Finding the strain along [111] under uniaxial stress at which LiMgSn (half-Heusler) reaches a given Fermi velocity

In this exercise we look for the strain along [111] under uniaxial stress at which LiMgSn (half-Heusler) has a Fermi velocity of 8.28 ×10⁵ m/s, within 0.01 ×10⁵ m/s. The calculations are done with PBE in FLEUR. The crystal structures used here had been relaxed beforehand with another method, PBEsol. Only the settings 0, +1, +2 and +3 % are open to calculation, so the search proceeds over this list alone.

Our first run is made at 0 %, and it gives 8.42 ×10⁵ m/s. The value from the first run, made at an extreme setting, is too high. Because no setting lies further out on that side, the search must turn toward the others, and the next run, with +2 %, gives 8.28 ×10⁵ m/s. This falls within the tolerance, and with it the search ends after two runs in all.